The question here concerns CdTe (wurtzite): what thickness of a film with (11-20) faces brings its band gap to 1.745 eV, give or take 0.040 eV? Calculations with PBE, carried out in VASP, provide the answer. The calculations, however, can only be carried out at 4.7, 7, 9.3 and 11.6 Å, and at no other settings.

Starting at 4.7 Å, we obtain 2.205 eV. With the first setting at the end of the range giving a value that is too high, there is only one direction left in which to look. The search therefore continues with 7 Å, which yields 1.755 eV. This meets the target of 1.745 eV within the tolerance, and so the search is finished.